This report tracks a search for the biaxial strain in the (11-20) plane that brings the strain normal to the plane of In3BiO6 (R3) to 2.0 % within 0.2 %, using PBEsol in VASP 6.6.1. Runs are possible only at -2, -1, +1 and +2 %.

We start at +1 % and obtain -1.0 %.

It is known that a crystal that is stretched in a plane usually gets thinner across it. With the value too low, the next setting is -1 %, and it gives 1.0 %.

The last two runs, joined by a straight line, point to about -2.0 %. The nearest setting available is -2 %, which gives 2.0 %.

That lies within tolerance of the target of 2.0 %. The search ends after three runs.